### Target density in crystals of space group R-3m

The task is to identify which of 9 crystals of space group R-3m has a density within 0.200 g/cm³ of 6.617 g/cm³, calculating the density with vdW-DF-C09 in SIESTA for one candidate at a time.

The mean atomic mass of each candidate is already known and listed below.

```
candidate  mean atomic mass (u)
GaHgSe2                   107.1
InSb                      118.3
LiRhO2                     35.5
NaBiSe2                    97.5
In                        114.8
Bi2S3                     102.8
ZnCl2                      45.4
TaAgP2                     87.7
KYS2                       48.0
```

Among crystals of space group R-3m, a higher mean atomic mass has mostly gone with a higher density in earlier results, and the search uses this as a guide. We start with NaBiSe2: 6.085 g/cm³. That is too low, so a crystal with a higher mean atomic mass comes next: Bi2S3, with a mean atomic mass of 102.8 u. It gives 6.677 g/cm³. The search therefore ends: this is the crystal sought.